Among 11 crystals of space group P4/nmm, we look for a density of 2.14 g/cm³ within 0.20 g/cm³, running SevenNet-0 calculations in SevenNet 0.13.0 for one candidate at a time. The table below lists the mean atomic mass of each candidate, which is already known.

| candidate | mean atomic mass (u) |
|---|---|
| ZrCoAs | 75.0 |
| ZrPtP2 | 87.1 |
| Na2Ag2TeSe | 78.0 |
| CuBiSeO | 91.9 |
| KCaBi | 96.1 |
| NaMnP | 36.3 |
| SrAgSBr | 76.9 |
| YAlPt2P | 107.4 |
| BaCdAsF | 85.9 |
| MoO3 | 36.0 |
| NaAlSi | 26.0 |

Among crystals of space group P4/nmm, a higher mean atomic mass mostly goes with a higher density, according to earlier results. The search uses this to pick candidates. The search begins with CuBiSeO. Its density is 8.63 g/cm³. We are above the target and move to a lower mean atomic mass: NaAlSi, at 26.0 u, yields 2.03 g/cm³. This crystal is the one the search looks for, so it ends here.